# Which pressure gives Si2GeSnO8 (Imm2) the wanted volume per atom

For Si2GeSnO8 (Imm2), the pressure that gives a volume per atom of 9.30 Å³, within 0.03 Å³, is sought here with rigid-ion Morse in LAMMPS. The accessible settings are limited to 0, 5, 10 and 15 GPa, and no intermediate values can be run.

A first run at 0 GPa yields 9.54 Å³. It is known that pressure lowers the volume per atom. With the current value too high, the search moves to 5 GPa, and the run returns 9.37 Å³. Since the last step was too small, the next run goes further, to 10 GPa, and gives 9.21 Å³. Since 5 GPa and 10 GPa are adjacent settings whose results enclose the target of 9.30 Å³, no further setting can be tried, and neither result is within the tolerance. The closest value is 9.37 Å³, from 5 GPa. By linear interpolation, the target would be reached at about 7.2 GPa.